We look for the biaxial strain in the (100) plane at which CsAuI3 (I4/mmm) has a minimum direct gap of 0.77 eV, within 0.01 eV, and run PBE calculations in VASP to find it. We pick the answer from -2.4, -1.2, 0, +1.2 and +2.4 %, because those are the only settings we can run.

We begin with +2.4 %, which gives 0.85 eV. We begin at the edge of the range and get a value that is too high. This leaves one direction open, so we continue with +1.2 % and obtain 0.83 eV.

A straight line through the last two points meets the target at roughly -2.4 %. At -2.4 %, the nearest setting, we get 0.73 eV. The linear estimate from the last two runs points to about -1.0 %, so we run the nearest setting, -1.2 %, and get 0.77 eV. This lies within the tolerance, so the search stops here after four runs.